The task is to find a biaxial strain in the (0001) plane for LiAsF6 (R-3). At that biaxial strain in the (0001) plane, the strain normal to the plane should be -0.69 %, within 0.09 %. Calculations with PBEsol in SIESTA 5.4.2 answer this. The settings at which a calculation may be performed are restricted to -1.6, -0.8, +0.8 and +1.6 %.

The search begins at +0.8 %. There the value is -0.39 %.

So far the result was too high. It is known that a crystal that is stretched in a plane usually gets thinner across it. That pointed to +1.6 % as the next setting. The run gave -0.72 %.

This result is within the tolerance. In total the search used two runs.

The runs can be interpolated. They place the exact value of -0.69 % near +1.527 %.